### A worked search: matching a target ionisation energy among films with (010) faces

We want to find, among 12 films with (010) faces, a crystal with an ionisation energy of 5.709 eV, allowing 0.070 eV either way. The ionisation energy is calculated for one candidate after another with PBEsol in GPAW. The structures used here were relaxed beforehand with r2SCAN, another method. Before we start, it helps to look at the band gap of each candidate, which is known from earlier calculations.

```
candidate,crystal structure,film,band gap (eV)
Ga6As5P(010),Cm,17.9 Å,0.89
AlIn2Sb3(010),Imm2,6.8 Å,0.28
Al3Ga2P5(010),Cm,5.8 Å,0.42
Si2N2O(010),Cmc2_1,8.3 Å,3.20
B4PN3(010),Cm,6.8 Å,1.14
AlGa3As3P(010),Cm,9.9 Å,0.83
PbSnS2(010),Amm2,8.2 Å,1.05
BiSeI(010),Pnma,8.5 Å,1.85
Ta2O5(010),Cmmm,6.5 Å,1.65
SiGeO4(010),Pc,21.2 Å,3.20
Al2InBi2As(010),Cm,8.9 Å,0.75
BeCd4Te3Se2(010),Cm,8.6 Å,1.62
```

A useful pattern from earlier results: among films with (010) faces, a larger band gap mostly comes with a higher ionisation energy. We will use this as a guide.

To begin, we take PbSnS2(010), which gives 5.136 eV.

Too low. The next candidate should have a larger band gap, so we take Ta2O5(010), at 1.65 eV, and get 5.665 eV.

We are now close enough to the target of 5.709 eV, and this crystal is the one we wanted.